The question is at which strain along [0001] under uniaxial stress the uniaxial stress of LaLuCO (R3m) reaches -2.1 GPa, within 0.5 GPa. Calculations with PBEsol in VASP 6.6.1 answer it. Calculations are available only at -3, -1.5, +1.5 and +3 %.

We begin with a run at +3 %. This gives 4.6 GPa.
At this point the value is too high. The relevant fact is that more stretching needs more tensile stress. This points to -1.5 % as the next setting. The run gives -2.4 GPa.
This is within the tolerance of the target. The search stops here.